The task is to find the shear strain between [001] and [110] at which ZnTe (zinc blende) has a band gap of 2.38 eV. A result within 0.02 eV counts. We use mBJ in VASP 6.6.1. Before these calculations, each structure was relaxed with r2SCAN. Keep in mind that we cannot pick any setting we like. Runs exist for 0, +2.25, +4.5 and +6.75 % and nothing else.

Run one, at 0 %, gives 2.46 eV. We started at the extreme setting. The value was too high. So we can only move in one direction, and +4.5 % comes next. It gives 2.29 eV. From a straight line through the last two results, we expect the target near +2.1 %. The nearest setting on offer is +2.25 %. There we get 2.38 eV. That meets the tolerance. No further runs are needed.